For Cu6PtIr3 (P-6m2), we ask which pressure gives a mean nearest-neighbour distance of 2.5332 Å, with a tolerance of 0.0020 Å, and answer it with PBEsol runs in GPAW. Runs can be performed at 0, 2, 4, 6 and 8 GPa, but not at any intermediate setting.

We start at 0 GPa, which gives 2.5679 Å. Given that pressure usually brings the atoms closer together, we step from a result that is too high to 2 GPa. There we find 2.5584 Å. The last two runs suggest, on a straight line, a setting of about 7.3 GPa. We use 8 GPa and get 2.5329 Å. This is within the tolerance, so the search ends here after three runs.